Task: find the biaxial strain in the (0001) plane that brings the volume per atom of Ti3Pb (P6_3/mmc) to 18.95 Å³. The result may deviate by 0.03 Å³. We compute with SevenNet-0 in SevenNet. We can run the calculation at 0, +1.2, +2.4 and +3.6 %, and at no other setting.

At 0 %, the first run yields 18.76 Å³.

The value so far is too low. We know that stretching a crystal usually gives it more volume. The next setting is therefore +1.2 %. It gives 18.97 Å³. This is within tolerance. The answer is +1.2 %, where the value is 18.97 Å³. The search used two runs.